We wish to identify which of 9 crystals of space group C2/m comes within 8 GPa of a Young's modulus of 48 GPa. Each candidate is calculated separately in UPET 0.3.1 with PET-OMat-S.

For each candidate, the mean nearest-neighbour distance is known from earlier calculations and is shown below.

\begin{tabular}{lr}
\hline
candidate & mean nearest-neighbour distance (Å) \\
\hline
Hf6TaB7 & 2.3745 \\
MnFe3 & 2.4776 \\
Ba2Ca5 & 3.9163 \\
Al5FeCu4 & 2.4487 \\
Ti5MoC6 & 2.1619 \\
YScAlN3 & 2.1611 \\
InCuSe2 & 2.5734 \\
Ru2PbAs2H2O10 & 1.6466 \\
Ag4TeSe2S3 & 2.6635 \\
\hline
\end{tabular}

Within crystals of space group C2/m, earlier results show that the Young's modulus is mostly lower when the mean nearest-neighbour distance is larger. This observation guides the choice that follows.

To begin with, we calculate Ti5MoC6 and find a Young's modulus of 439 GPa. Since the value is too high, the next candidate should have a larger mean nearest-neighbour distance. We take Ba2Ca5 (3.9163 Å) and find 15 GPa. We are below the target, so we look for a smaller mean nearest-neighbour distance. The choice falls on InCuSe2, with 2.5734 Å, which gives 53 GPa. Since the value lies within the tolerance, this is the crystal we set out to find. In total the search required three runs.